# Memo: pressure needed to reach a target lattice parameter a for ZrSiC2 (R3m)

This memo reports a search for the pressure at which ZrSiC2 (R3m) has a lattice parameter a of 3.2729 Å, to within 0.0060 Å. All runs use r2SCAN in VASP 6.6.1. Only the following settings can be checked: 0, 5, 10 and 20 GPa.

The first run, at 0 GPa, gives 3.3085 Å. So far the value is too high, and pressure usually shortens the lattice parameters. On that basis 5 GPa is next. Outcome: 3.2729 Å. This lies within tolerance of the target of 3.2729 Å, and the search ends after two runs.